# Search for a prescribed minimum direct gap among crystals that contain germanium

Using GPAW with r2SCAN, we screen 9 crystals that contain germanium one by one for a minimum direct gap of 0.6 eV within 0.1 eV. The underlying crystal structures were obtained by relaxation with r2SCAN+rVV10.

Known values of mean atomic mass for all candidates are given below.

| candidate | structure | mean atomic mass (u) |
|---|---|---|
| ScGe2SbTe5 | P3m1 | 105.6 |
| GeSnO2 | P4mm | 55.8 |
| ZnGe2H6 | P2_1/c | 24.1 |
| Ge4TeSe3 | P2_1/m | 81.9 |
| Ge4Te3Se | Pm | 94.0 |
| Ge2SeS | Pmn2_1 | 64.1 |
| GeH4 | P2_12_12_1 | 15.3 |
| Ge2Sb2Se5 | P-3m1 | 87.1 |
| GeS | Pnma | 52.3 |

The choice is guided by earlier results for crystals that contain germanium: those with a higher mean atomic mass mostly have a smaller minimum direct gap.

GeS is tried first, with a minimum direct gap of 1.3 eV.

Too high. A higher mean atomic mass is needed, so Ge2SeS (mean atomic mass 64.1 u) is calculated, giving 1.3 eV.

The value is too high. Ge4TeSe3, with a higher mean atomic mass (81.9 u), gives 0.9 eV.

A linear estimate places the target near a mean atomic mass of 95.3 u. The closest remaining candidate, Ge4Te3Se at 94.0 u, yields 0.5 eV.

This crystal fulfils the requirement, and the search is complete after four runs.